The task is to find the biaxial strain in the (0001) plane that gives Si3N4 (P31c) a volume per atom of 10.540 Å³ within 0.030 Å³. Each run is a PBEsol calculation in the unnamed plane-wave code. Runs are restricted to the following settings: -3.6, -2.4, -1.2 and 0 %.

I started at −2.4 %, which gives 10.175 Å³. So far the value is too low. The next setting follows from the fact that stretching a crystal usually gives it more volume, which points to 0 %. Its result is 10.522 Å³. That is within the tolerance, so the search stops here.